# Al3Ga5Sb6As2 (Pm) and its volume per atom: a scan of strain along [010] under uniaxial stress

This entry records a search for the strain along [010] under uniaxial stress that brings the volume per atom of Al3Ga5Sb6As2 (Pm) to 27.66 Å³, with a tolerance of 0.02 Å³. Each run uses PET-OMat-S+D3(BJ) in UPET 0.3.1. Calculations are available only at 0, +0.8, +1.6 and +2.4 %.

The first run, at 0 %, gives 27.39 Å³.

At this stage the result is too low. It is known that stretching a crystal usually gives it more volume, so the search moved to +1.6 %, which gave 27.60 Å³.

The last two runs, joined by a straight line, reach the target at approximately +2.06 %. The next run is therefore at +2.4 %, which gives 27.70 Å³.

Neither +1.6 % nor +2.4 % gives a result within the tolerance, although the target, 27.66 Å³, lies between them. The closer of the pair is +2.4 %, at 27.70 Å³. Interpolating linearly between them gives an estimate of about +2.08 %.